## Tuning the mean nearest-neighbour distance of Si3Sn (R3m) by share of Si replaced by Ge

This section searches for the share of Si replaced by Ge that brings the mean nearest-neighbour distance of Si3Sn (R3m) to 2.5096 Å, within 0.0100 Å. All runs use PBE in VASP 6.6.1. We can only run the calculations at 0, 33.3, 66.7 and 100 %.

At 33.3 %, our first run yields 2.4793 Å. We are below the target but cannot yet tell which way to go, so we run at 0 % as well. This gives 2.4300 Å. We fit a straight line to the last two runs and find the target at roughly 54 %. Running at 66.7 %, the nearest available setting, gives 2.4893 Å. The last two runs suggest, by a straight line, that the target lies at about 90 %. We therefore run at 100 %, the closest available choice, and get 2.5466 Å. The search ends here without a setting that works. Between 66.7 % and 100 % the result crosses 2.5096 Å, but both values fall outside the tolerance. Of the two, 66.7 % comes closest with 2.4893 Å. A straight line between them hits the target at roughly 78 %.

Here are all the runs described above, listed from first to last:

| share replaced (%) | mean nearest-neighbour distance (Å) |
|---|---|
| 33.3 | 2.4793 |
| 0 | 2.4300 |
| 66.7 | 2.4893 |
| 100 | 2.5466 |